**Tuning the minimum direct gap of La2LuYO6 (Pm) by strain along [010] under uniaxial stress**

We look for the strain along [010] under uniaxial stress that brings the minimum direct gap of La2LuYO6 (Pm) to 4.077 eV, to within 0.010 eV, with PBE calculations run in CP2K. The available settings are -3.6, -2.4, -1.2 and 0 %, and no others.

We start at 0 % and obtain 4.249 eV.

Since the first run, at an extreme setting, came out too high, the search can only move in one direction. -1.2 % is next and yields 4.168 eV.

A linear estimate based on the last two runs gives about -2.5 %. The closest setting available is -2.4 %, with 4.080 eV.

The result is close enough to 4.077 eV, and the search ends here.